For GaInSbN (R3m), the biaxial strain in the (0001) plane is sought at which a mean nearest-neighbour distance of 2.2100 Å is obtained, with a tolerance of 0.0008 Å. All runs were carried out with MACE-MPA-0 in MACE. Only the settings 0, +0.8, +1.6 and +2.4 % could be sampled in the runs.

A first run at 0 % gives 2.1991 Å.

Because stretching a crystal usually moves its atoms apart, and the current value is too low, the search was moved to +1.6 %. There, 2.2094 Å was obtained.

The result therefore agrees with the target of 2.2100 Å within the tolerance, so no further runs were made. In total, two runs were required.